We want to find the strain along [1-100] under uniaxial stress at which the volume per atom of Sc2AlGaO6 (P-6m2) reaches 10.93 Å³, within 0.01 Å³. To answer this, we run calculations with SevenNet-l3i5 in SevenNet. Only the settings -2.25, -1.5, -0.75 and 0 % are open to us for calculations.

We begin with a run at 0 %, which gives 10.97 Å³.

The current value is too high, and stretching a crystal usually gives it more volume. The next setting is therefore −1.5 %. It returns 10.91 Å³.

A straight line through the last two runs reaches the target at about −1.00 %. The nearest available setting is −0.75 %, which gives 10.94 Å³.

The result falls within the tolerance, so no further run is needed.